## Setting the density of Ni3Ag2Sn2 (Cm) by varying the biaxial strain in the (010) plane

At which biaxial strain in the (010) plane does the density of Ni3Ag2Sn2 (Cm) reach 9.42 g/cm³, within 0.02 g/cm³? Calculations with PBEsol in VASP answer this. Runs can only be done at -4.5, -3, -1.5 and 0 %. Nothing in between is available.

At -1.5 %, the first calculation yields 9.31 g/cm³.

The value so far is too low. Since stretching a crystal usually lowers its density, the next run moves to -3 %, which gives 9.43 g/cm³.

This meets the tolerance, which ends the search after two runs.